Goal: find which of 12 crystals of four elements has a degree of spin polarisation near the Fermi level of 68 %, within 3 %. We calculate the degree of spin polarisation near the Fermi level one candidate at a time with AM05 in VASP.

From earlier calculations we already know the mean nearest-neighbour distance for every candidate. Here they are:

<table>
<tr><th>candidate</th><th>structure</th><th>mean nearest-neighbour distance (Å)</th></tr>
<tr><td>FeCo3Ni3Pt</td><td>P4mm</td><td>2.472</td></tr>
<tr><td>K2FeCuH6</td><td>P4/mmm</td><td>1.853</td></tr>
<tr><td>CoNiPtRu3</td><td>P4mm</td><td>2.546</td></tr>
<tr><td>Mn2CoRuGe2</td><td>P-6m2</td><td>2.429</td></tr>
<tr><td>Mn3CoNiPt</td><td>P4mm</td><td>2.503</td></tr>
<tr><td>La2MnCoO6</td><td>R-3</td><td>2.020</td></tr>
<tr><td>K2FeAuH6</td><td>P4/mmm</td><td>1.901</td></tr>
<tr><td>MnCoNiPt</td><td>Pmmm</td><td>2.538</td></tr>
<tr><td>LaMnPO</td><td>P4/nmm</td><td>2.288</td></tr>
<tr><td>MnFeNiPt</td><td>Pmmm</td><td>2.561</td></tr>
<tr><td>SrTiFe2O6</td><td>R32</td><td>1.918</td></tr>
<tr><td>MnNiPdPt</td><td>Pmmm</td><td>2.630</td></tr>
</table>

The choice is guided by earlier results for crystals of four elements, where a larger mean nearest-neighbour distance mostly came with a lower degree of spin polarisation near the Fermi level. Starting with FeCo3Ni3Pt: 60 %. That falls short. Trying a smaller mean nearest-neighbour distance with Mn2CoRuGe2 (2.429 Å) gives 2 %. The result for Mn2CoRuGe2 goes against the guide, so there is more at play than mean nearest-neighbour distance. We keep going. Since the value is too low, the search turns to a smaller mean nearest-neighbour distance, choosing K2FeCuH6 (1.853 Å). It gives 79 %. Going by a linear estimate, the target sits at a mean nearest-neighbour distance of about 1.935 Å. We ran SrTiFe2O6 (1.918 Å), the closest left, and got 66 %. This is the crystal we were looking for, found after four runs.